Target: mean nearest-neighbour distance = 2.1428 Å ± 0.0200 Å. Candidates: 11 crystals that contain niobium. Method: PBEsol in VASP, one candidate per run. For every candidate the mean atomic mass is available in advance:

```
candidate    structure  mean atomic mass (u)
Ti4NbN5           Immm                  35.4
NbCo4W           P-6m2                  85.4
TiNbMo2           C2/m                  83.2
KNb2BiO6         I-42m                  53.0
TaNbAsP           Imm2                  94.9
Nb2VN3            Immm                  46.5
Ti3Nb2CN4          R3m                  39.7
Ti5NbN6           C2/m                  34.7
NbNiCu2          F-43m                  69.7
LaYNb2O8            C2                  45.1
Ti2TaNbV2N6         C2                  46.3
```

For crystals that contain niobium, earlier results indicate that the mean nearest-neighbour distance is mostly larger where the mean atomic mass is higher. The search uses this as a guide. LaYNb2O8 is calculated first. Its mean nearest-neighbour distance is 1.9633 Å. The value is below the target, which calls for a higher mean atomic mass. KNb2BiO6, at 53.0 u, gives 2.1390 Å. This is the crystal sought. The search is complete after two runs.